## Searching among crystals of the CsCl type for a prescribed degree of spin polarisation near the Fermi level

The task is to find one of 10 crystals of the CsCl type whose degree of spin polarisation near the Fermi level is 41 %, within 3 %. The degree of spin polarisation near the Fermi level is obtained from calculations with PBE in GPAW, made for a single candidate at a time. Before these calculations were made, the structures had been relaxed with a different method, PBEsol.

What is known in advance is the mean atomic mass of each candidate, set out below.

```
candidate	mean atomic mass (u)
FePd	81
FeNi	57
CoRh	81
BeCo	34
CoSi	44
CoPt	127
TiCu	56
TaCo	120
FePt	125
FeRh	79
```

Among crystals of the CsCl type, a higher mean atomic mass has mostly gone together with a higher degree of spin polarisation near the Fermi level in earlier results. The search makes use of this tendency.

A first calculation, for CoRh, gives 61 %. Since the result exceeds the target, we turn to a lower mean atomic mass and take FeNi, with 57 u, which gives 79 %. The result for FeNi has moved away from the target, against the rule of thumb, so the mean atomic mass cannot be all that counts. The search nevertheless goes on. To bring the result down, a crystal with a lower mean atomic mass is chosen, namely BeCo at 34 u, and it yields 39 %. That agrees with 41 % within the tolerance, so this crystal is the one we were looking for.